**Finding the share of S replaced by Te that gives GeSn3Se4S4 (single layer) a chosen lattice parameter a**

For GeSn3Se4S4 (single layer), we look for the share of S replaced by Te that gives a lattice parameter a of 7.573 Å, to within 0.020 Å. Each run is a PET-OMat-S calculation in UPET 0.3.1. The choice is restricted to 0, 25, 50, 75 and 100 %, since these are the only settings at which a run can be made.

The first run, at 0 %, gives 7.455 Å.

Starting at an end of the range gave a value that was too low. That leaves a single direction to search in, and the next choice is 25 %. It yields 7.564 Å. The search is finished, since this value is close enough to 7.573 Å. It took two runs.